Finding the share of Bi replaced by Pb at which Bi (R-3m) reaches a given lattice parameter a

Question: which share of Bi replaced by Pb gives Bi (R-3m) a lattice parameter a of 4.5795 Å, to within 0.0040 Å? Runs with Quantum ESPRESSO at the PBE level settle it. No setting other than 0, 3.12, 6.25 and 12.5 % can be run.

The first run, at 12.5 %, gives 4.5071 Å.

Since the first run was already at an end of the range and came out too low, all remaining settings lie on one side. 3.12 % is next and gives 4.5649 Å.

From a straight line through the last two runs, the estimate is 0.8 %. The run at 0 %, nearest to it, gives 4.5789 Å.

That is within tolerance, so no further run is needed. The search took three runs.